### The band gap of BiClO (P4/nmm) as a function of pressure

We look for the pressure at which the band gap of BiClO (P4/nmm) reaches 2.66 eV, within 0.01 eV, using PBE+D3(BJ) in SIESTA. Only the settings 0, 2, 4, 6 and 8 GPa are available for runs.

A first run at 0 GPa returns 2.60 eV.

Because the first run already sat at one end of the range and came out too low, the search can only move to one side. With 4 GPa, the result is 2.66 eV.

Target reached: 4 GPa gives 2.66 eV, using two runs in total.